For Pt2SiGe (Pmn2_1), we look for the strain along [010] under uniaxial stress at which the density equals 13.07 g/cm³ within a tolerance of 0.01 g/cm³. The answer is found by running PBEsol calculations in VASP 6.6.1 at several settings. Because runs are possible only at 0, +0.8, +1.6 and +2.4 %, any setting outside this list lies beyond what the data set can address.

At +2.4 %, the starting point, the calculation yields 13.04 g/cm³.
The value so far was too low, and since stretching a crystal usually lowers its density, the search moved to +1.6 %, which gave 13.07 g/cm³.
The result falls within the tolerance around the target 13.07 g/cm³, which ended the search after two runs.